### Searching crystals of four elements for a wanted minimum direct gap

Task: among 16 crystals of four elements, find one with a minimum direct gap of 2.95 eV, within 0.10 eV. Each candidate is calculated separately with PBEsol in VASP.

Before starting, look at the volume per atom of the candidates, which earlier calculations provide:

| candidate | structure | volume per atom (Å³) |
|---|---|---|
| Ba2NiPtO6 | P3m1 | 14.091 |
| Al4Sb2AsP | Pmm2 | 25.268 |
| ZrHf2TiO8 | I-42m | 10.749 |
| InTlBrCl | P4mm | 27.940 |
| BaHg2Si2Se7 | Pc | 28.951 |
| RbLiTa2O6 | R3m | 12.752 |
| ZrHf2TiO8 | P2 | 13.269 |
| Si2Ge3SnN8 | Pm | 12.379 |
| InAg6AuS4 | R-3 | 19.465 |
| Ba2Hf2N3F3 | P-4m2 | 15.227 |
| Na2TaNbO6 | Fm-3m | 12.287 |
| Hf2SiSnO8 | Immm | 11.145 |
| KScTi2O6 | Amm2 | 11.716 |
| RbAlH8N4 | P4/n | 9.449 |
| Mg3ZnSeS3 | Pm | 22.538 |
| Hg3Pb2SeS4 | Imm2 | 29.537 |

In earlier results for crystals of four elements, crystals with a larger volume per atom mostly show a smaller minimum direct gap. That is the rule used here to select candidates. The first candidate is Hg3Pb2SeS4, with a minimum direct gap of 0.53 eV. The result is too low, so the search moves to a smaller volume per atom. For Na2TaNbO6, with 12.287 Å³, the value is 1.90 eV. Too low. A smaller volume per atom is needed, so RbAlH8N4 (9.449 Å³) is next, giving 3.24 eV. Next, a linear estimate from the last two results gives a volume per atom of about 10.063 Å³, so ZrHf2TiO8 (I-42m) (10.749 Å³) is calculated. It gives 3.49 eV. Contrary to the rule of thumb, the result for ZrHf2TiO8 (I-42m) lies further from the target, which shows that volume per atom is not all that matters. We carry on. With the value above the target, KScTi2O6 is chosen for its larger volume per atom of 11.716 Å³. It yields 2.99 eV. Here the search ends, since this is the crystal we wanted.